For SiGe7 (C2/m), the biaxial strain in the (001) plane is varied until the density comes to 4.975 g/cm³ within 0.006 g/cm³. Method: PBEsol, program: GPAW. Calculations can be carried out at -0.5, 0, +0.5 and +1 % and at no other settings.

Starting at 0 %, a value of 4.936 g/cm³ is found.

Because stretching a crystal usually lowers its density, and the value obtained so far is too low, the search was moved to -0.5 %. This run gave 4.973 g/cm³. The value is within the tolerance, and the search was stopped here, after two runs.